The question is which of 11 films that contain aluminium reaches an electron affinity of 4.114 eV, with a tolerance of 0.050 eV. PBE calculations in GPAW test one candidate at a time. Before these calculations, all structures had been relaxed with PBEsol. Earlier calculations give the band gap of each candidate, as listed below.

```
candidate          crystal structure                    film  band gap (eV)
AlBN2(010)                    Pmc2_1                  10.0 Å          2.109
Al6SbAsP4(010)                    Cm                  11.9 Å          0.628
Al5As4P(010)                      Cm                   8.0 Å          1.148
Al2GaInS6(010)                    Cm                   5.5 Å          1.842
Al3GaO6(11-20)                   R-3                   4.8 Å          2.920
AlGaO3(100)                     C2/m                  17.7 Å          3.287
AlHO2(001)                      Pa-3                   4.8 Å          4.335
AlIn2Sb2As(11-20)               P3m1                   6.6 Å          0.194
Al2GaAs2P(11-20)                P3m1                   5.9 Å          0.329
Al2Ga2P3Cl3(100)                   –  10 Å, P at the surface          1.339
AlGaB2N4(010)                     Cm                   7.1 Å          2.095
```

Earlier results for films that contain aluminium show that those with a larger band gap mostly have a smaller electron affinity, and this guides the choice.

First up is AlBN2(010), with a result of 3.125 eV.

That lies below the target. Choosing a smaller band gap leads to AlIn2Sb2As(11-20), at 0.194 eV, which gives 4.457 eV.

A straight line through the last two results puts the target at a band gap of about 0.687 eV. Of those left, Al6SbAsP4(010) comes nearest (0.628 eV), and it gives 4.349 eV.

The last two results, joined by a straight line, suggest a band gap of about 1.572 eV. Among the remaining crystals, Al2Ga2P3Cl3(100) at 1.339 eV is closest. It gives 4.168 eV.

By a straight line through the last two results, the target lies at a band gap of roughly 1.551 eV. Next is Al2GaInS6(010) (1.842 eV), with a result of 3.995 eV.

No untried candidate has a band gap between 1.339 eV and 1.842 eV, which is where the results so far and the search rule put the wanted crystal. The search therefore stops. Its closest result was 4.168 eV, for Al2Ga2P3Cl3(100).